Which pressure gives MgMnSe2 (P-4m2) the density we want?

The task is to find the pressure at which MgMnSe2 (P-4m2) has a density of 3.95 g/cm³, within 0.01 g/cm³. I use r2SCAN in the unnamed plane-wave code for the calculations. You can choose among 0, 0.5, 1 and 1.5 GPa, since these are the settings at which runs can be done.

I begin with 0 GPa, which yields 3.84 g/cm³. The value so far is too low. Since pressure raises the density, I know which side to search on, and I try 0.5 GPa next. It gives 3.88 g/cm³. The linear estimate from the last two runs is about 1.38 GPa. I use 1.5 GPa, the nearest available setting, which gives 3.95 g/cm³. That is close enough to 3.95 g/cm³, and the search ends.

All runs from this section appear in the table below, in the same order as I made them.

```
pressure (GPa)  density (g/cm³)
0                          3.84
0.5                        3.88
1.5                        3.95
```